The question here concerns La2SeO2 (P-3m1): what biaxial strain in the (10-10) plane brings its density to 6.255 g/cm³, give or take 0.005 g/cm³? Calculations with r2SCAN, carried out in VASP 6.6.1, provide the answer. In answering it, we can draw only on calculations at -0.5, 0, +0.5 and +1 %, the settings at which runs are possible.

A first calculation at 0 % returns 6.223 g/cm³.

The result up to this point is too low. It is known that stretching a crystal usually lowers its density, so the setting has to be shifted accordingly, and with -0.5 % the calculation gives 6.258 g/cm³.

This meets the target of 6.255 g/cm³ within the tolerance, and so the search is finished.

By interpolating between the results, we estimate that 6.255 g/cm³ exactly would correspond to about -0.457 %.